Which of 13 crystals of space group P31m has a Debye temperature of 442.6 K, within 10.0 K? We calculate the Debye temperature for one candidate at a time, with r2SCAN in VASP. The mean atomic mass is available for all candidates:

| candidate | mean atomic mass (u) |
|---|---|
| Al2GaIn3Sb6 | 100 |
| Al6AsN5 | 26 |
| Cd5HgSeS5 | 83 |
| GaIn5As6 | 91 |
| In6AsN5 | 69 |
| Hg6TeS5 | 124 |
| Al6As5N | 46 |
| Cd6TeS5 | 80 |
| Ga6AsN5 | 47 |
| ScIn5N6 | 59 |
| Ga6As5N | 67 |
| Al2GaAg3S6 | 53 |
| AlGa2Ag3S6 | 57 |

The choice is guided by earlier results for crystals of space group P31m: there, a higher mean atomic mass mostly means a lower Debye temperature.

The first calculation, for Cd5HgSeS5, gives 196.0 K. The result is below the target, so the next candidate has a lower mean atomic mass. Al6As5N, at 46 u, gives 444.5 K. The target of 442.6 K is met, and the search ends with this crystal.